**Search over biaxial strain in the (0001) plane for a target minimum direct gap in BaSr2Cl6 (P-6)**

At what biaxial strain in the (0001) plane does the minimum direct gap of BaSr2Cl6 (P-6) come to 4.78 eV, within 0.02 eV? To answer this, we carried out PBEsol calculations with VASP. Runs could be performed only at -4.5, -3, -1.5 and 0 %.

The search begins at 0 %, with a result of 4.43 eV.

Because the first run was made at an extreme setting and its value came out too low, the search can move in one direction only. With -1.5 %, the result is 4.55 eV.

A straight line through the last two runs reaches the target at about -4.4 %. The nearest available setting is -4.5 %, which gives 4.79 eV.

With this, the target of 4.78 eV is met within the tolerance, and the search is finished after three runs.

All of the runs described in this section are summarized below, in the sequence in which they were performed.

```
strain (%)  minimum direct gap (eV)
0                              4.43
-1.5                           4.55
-4.5                           4.79
```